**Crystals that contain germanium: screening by density**

Target density: 13.74 g/cm³, within 0.40 g/cm³. Candidates: 12 crystals that contain germanium. Calculated one by one, PBE, VASP. Each candidate's mean atomic mass is already available. Here it is.

| candidate | structure | mean atomic mass (u) |
|---|---|---|
| WGe | P4/nmm | 128 |
| RbGe4N2 | I4/mmm | 58 |
| Ge2Sn | P4/mmm | 88 |
| GeSn2 | P6/mmm | 103 |
| Pt3Ge5 | Pm-3m | 119 |
| Cs3Ge2S3 | R-3m | 80 |
| W3Ge | P6_3/mmc | 156 |
| Cr2MoGe6 | Immm | 71 |
| K3Ge | P-6m2 | 47 |
| W3Ge2 | P-3m1 | 139 |
| Ge2BiP3 | P6/mmm | 75 |
| PtGe3 | R-3m | 103 |

Earlier results on crystals that contain germanium: mean atomic mass and density mostly rise together. A higher mean atomic mass usually means a higher density. This guides which candidate to try.

RbGe4N2 first. Result: 4.40 g/cm³.

Under target, so higher mean atomic mass next. Candidate WGe, mean atomic mass 128 u. Result: 12.59 g/cm³.

Linear estimate for mean atomic mass: 138 u. W3Ge2 is closest among those left, with 139 u. Value 13.55 g/cm³.

That matches the target of 13.74 g/cm³. This is the crystal we looked for.